**Screening crystals that contain molybdenum for a chosen value of the minimum direct gap**

Here the search runs over 11 crystals that contain molybdenum, seeking a minimum direct gap of 0.80 eV within 0.03 eV. We compute one candidate at a time, with rev-vdW-DF2 in Quantum ESPRESSO.

We already have the mean atomic mass for all candidates. These values are listed here.

```
candidate,mean atomic mass (u)
CrMoO6 (P2_1/m),30.49
Mo4TeS7 (R3m),61.32
WMo3Te4S4 (Pm),92.53
W3MoTe8 (Pmm2),139.02
W3MoSe8 (Pmm2),106.60
WMoTe3Se (P-3m1),123.59
W3MoS8 (Pmm2),75.33
W3MoTe8 (Imm2),139.02
WMo3Te6Se2 (Cm),116.27
MoTeS (P6_3mc),85.20
W3MoTe2Se6 (Pmm2),114.71
```

Earlier results for crystals that contain molybdenum show that those with a higher mean atomic mass mostly have a smaller minimum direct gap. This guides the choice of the next candidate. Our first choice is WMo3Te4S4. Its minimum direct gap is 1.04 eV. The value exceeds the target, so we turn to a crystal with a higher mean atomic mass. For WMo3Te6Se2, at 116.27 u, the result is 0.94 eV. The result lies above the target. We therefore move to W3MoTe8 (Pmm2), with a higher mean atomic mass of 139.02 u, and obtain 0.78 eV. With 0.78 eV, W3MoTe8 (Pmm2) meets the target of 0.80 eV, after three runs.